Which of 14 crystals of three elements has a volume per atom of 17.090 Å³, within 0.600 Å³? We calculate the volume per atom of one candidate at a time with vdW-DF3-opt2 in Quantum ESPRESSO. For each candidate, the table lists the mean atomic mass, which is known beforehand.

```
candidate     structure  mean atomic mass (u)
CoCuO2             R-3m                  38.6
Zn2CdS3            Imm2                  56.6
GaInSe3        P6_3/mmc                  84.3
PtIrSi     half-Heusler                 138.5
B4AsN3            P-43m                  20.0
TaNi6Si4          P-6m2                  58.7
Bi2Sb2O3           R-3m                 101.4
ZnNiSb     half-Heusler                  81.9
SnTeSe               P1                 108.4
ZrTiSe4            P2/m                  75.8
NaGaS2            I-42d                  39.2
Ga4SbP3           P-43m                  61.7
AgAuSn8            C222                 125.5
ZrTi3Ge2           I4mm                  63.3
```

In earlier results for crystals of three elements, candidates whose mean atomic mass is higher mostly have a volume per atom that is larger. This guides which one the search tries. We begin with CoCuO2, which gives 9.837 Å³. The result falls short. The next candidate, ZrTiSe4, has a higher mean atomic mass of 75.8 u and yields 23.154 Å³. A straight line through the last two results puts the target at a mean atomic mass of about 58.9 u. Of the remaining candidates, TaNi6Si4 comes nearest with 58.7 u, and it gives 11.859 Å³. A linear estimate places the target at a mean atomic mass of about 66.6 u. The candidate nearest to that is ZrTi3Ge2, at 63.3 u, and it gives 16.912 Å³. The result meets the target of 17.090 Å³, so this crystal is the answer.